The aim was to find the biaxial strain in the (0001) plane that brings the strain normal to the plane of WMoSe3S (P3m1) to 0.78 %, within 0.08 %. I calculated it with PBE+D3(BJ) in GPAW. The answer has to come from runs at -2, -1, +1 and +2 %, as I cannot run at any other setting.

The first run, at +1 %, gives -0.37 %. The current value is too low. From physics, a crystal that is stretched in a plane usually gets thinner across it. The next setting is therefore -2 %, and there the value is 0.78 %. I stopped here: -2 % gives 0.78 %, which meets the target.